The question for TiB2 (P6/mmm) is at which share of Ti replaced by Zr its Young's modulus reaches 554.88 GPa, within 1.00 GPa. We are answering it with PBEsol calculations in Quantum ESPRESSO. We can carry out the calculations at 0, 33.3, 66.7 and 100 %, and at no other settings.

At 33.3 %, the starting point, the result is 571.42 GPa. That is too high, and one run doesn't tell us which way to go, so we tried 100 % next. It gives 551.35 GPa.

With the target somewhere between the runs at 33.3 % and 100 %, we picked 66.7 %, which lies between them. It comes out at 554.20 GPa. This meets the target of 554.88 GPa within the tolerance, and the search is finished.